Using PBEsol in VASP, the volume per atom is calculated for one candidate after another, in order to find which of 11 crystals that contain lithium reaches 13.5 Å³ within 0.5 Å³. The candidates are listed below together with their known mean atomic mass.

| candidate | mean atomic mass (u) |
|---|---|
| LiTc (CsCl type) | 51.97 |
| LiTi2P3 (P-3m1) | 32.60 |
| LiF (zinc blende) | 12.97 |
| LiBiSe2 (P-1) | 93.47 |
| LiH (P6_3mc) | 3.97 |
| SrLi2SnS4 (I-42m) | 43.56 |
| LiF (wurtzite) | 12.97 |
| LiInPt (P-6m2) | 105.61 |
| LiW (CsCl type) | 95.39 |
| LiPb2N3 (P-3m1) | 77.23 |
| Li4ScIn2 (R3m) | 43.19 |

Since earlier results for crystals that contain lithium show that a higher mean atomic mass mostly accompanies a larger volume per atom, this relation serves as a guide in choosing among the candidates.

For LiTc, the first candidate, the calculation gives 12.0 Å³. The value is too low. Taking LiBiSe2 next, whose mean atomic mass is 93.47 u and thus higher, gives 24.7 Å³. To lower the result, the search moves to a lower mean atomic mass: LiPb2N3, with 77.23 u, gives 13.3 Å³. The search is thus complete: this crystal meets the requirement within the tolerance.